Goal: the biaxial strain in the (110) plane at which the minimum direct gap of SiC (zinc blende) reaches 4.454 eV, within 0.020 eV. Calculations use PBE+D3(BJ) in CP2K. The choice is limited to 0, +0.75, +1.5 and +2.25 %. Runs at other settings are not possible.

The first run is at 0 %. It gives 4.784 eV. An extreme setting was used for the first run. The value it gave was too high. The search can only move one way from there. +1.5 % came next. It gave 4.575 eV. By a straight line through the last two results, the target lies near +2.37 %. +2.25 % is the closest setting available. It yields 4.464 eV. The target was 4.454 eV. This result is within the tolerance. No further runs are needed.

Here are the runs, in the order in which they were done.

```
strain (%),minimum direct gap (eV)
0,4.784
1.5,4.575
2.25,4.464
```